**The strain along [010] under uniaxial stress at which ZnSnSeC (I2_12_12_1) reaches a chosen uniaxial stress**

Using PBE in VASP 6.6.1, we calculate the uniaxial stress of ZnSnSeC (I2_12_12_1) at several values of the strain along [010] under uniaxial stress until it reaches -0.428 GPa, within 0.100 GPa. Here the available settings are -1.5, -0.75, +0.75 and +1.5 %, and results exist for no others.

We begin at +0.75 % and obtain 0.504 GPa. The result up to now is too high. It is known that more stretching needs more tensile stress, so the setting should be changed in that sense, and we therefore try -1.5 %, obtaining -0.956 GPa. The linear estimate from the last two runs is about -0.69 %, so the next run is at the nearest available setting, -0.75 %. It gives -0.488 GPa. That is close enough to the target, and the search is complete after three runs.

The following table gathers the runs from the steps above, kept in the sequence in which they were made.

```
strain (%)  uniaxial stress (GPa)
0.75                        0.504
-1.5                       -0.956
-0.75                      -0.488
```